Which of 9 point defects in crystals that contain oxygen has a defect formation energy of 3.891 eV, within 0.400 eV? The defect formation energy is calculated with optB88-vdW in SIESTA 5.4.2, one candidate at a time. Earlier calculations give the outward shift of the neighbours for every candidate, as listed below.

| candidate | crystal structure | defect | mean outward shift of neighbours (Å) |
|---|---|---|---|
| SiPb6O8 | P6_3mc | Si-on-Pb antisite (site 1 of 2), cell of 30 atoms | −0.23 |
| Si3SnO8 | Cmmm | Si vacancy (site 1 of 2), cell of 23 atoms | 0.14 |
| Au2O | Pn-3m | Au vacancy, cell of 23 atoms | −0.34 |
| Ru3PbO8 | Cmmm | O vacancy (next to 1 O, 1 Pb and 2 Ru), cell of 23 atoms | −0.25 |
| Ba2NbSnO6 | P4/mmm | Ba vacancy, cell of 29 atoms | 0.09 |
| Na2CaOF2 | P4/mmm | Ca vacancy, cell of 23 atoms | 0.19 |
| IrO2 | P4_2/mnm | O vacancy, cell of 23 atoms | −0.17 |
| CaCl2O4 | – | O vacancy, sheet, cell of 27 atoms | −0.60 |
| NbAlO4 | P2_12_12 | O vacancy (next to 1 Al and 2 Nb), cell of 23 atoms | 0.06 |

For point defects in crystals that contain oxygen, earlier results link the outward shift of the neighbours to the defect formation energy: where the outward shift of the neighbours is larger, the defect formation energy is mostly higher. The choice of candidates follows this.

1. The search starts with the O vacancy in NbAlO4, which gives 6.685 eV.
2. With the value too high, the next candidate is the O vacancy in IrO2, with a smaller outward shift of the neighbours (−0.17 Å). It yields 3.947 eV.

This crystal meets the target of 3.891 eV, so the search stops here.